I ask at which share of Li replaced by Ag the lattice parameter b of Li2PdH2 (I4/mmm) reaches 4.53 Å, within 0.02 Å, and answer it with PET-MAD-S 1.6 calculations in UPET 0.3.1. Calculations can be done at 0, 25, 50, 75 and 100 % and at no other settings.

The run at 0 % comes first and gives 4.35 Å. I began at an extreme setting, and the value came out too low. That leaves the settings on a single side, and of these I take 25 % next. The result is 4.39 Å. The last step went the right way but not far enough, so I go on to 50 %. It gives 4.48 Å. Drawing a straight line through the two latest results, I expect the target at roughly 64 %. The nearest setting I can use is 75 %. It gives 4.54 Å. This is within the tolerance, so I stop here.